## Strain normal to the plane of Al2GaP3 (I-4m2) as a function of biaxial strain in the (100) plane

Aim: to find the biaxial strain in the (100) plane at which the strain normal to the plane of Al2GaP3 (I-4m2) reaches 1.4 %, within 0.1 %. Method: PBEsol calculations in VASP 6.6.1. Calculations can be carried out at the following settings only: -2, -1, +1 and +2 %.

An initial run at +1 % returns -0.6 %. The current result is too low. It is known that a crystal that is stretched in a plane usually gets thinner across it, so the search moves to -2 %, where the value is 1.4 %. The result agrees with the target of 1.4 % to within the tolerance, so the search is complete after two runs.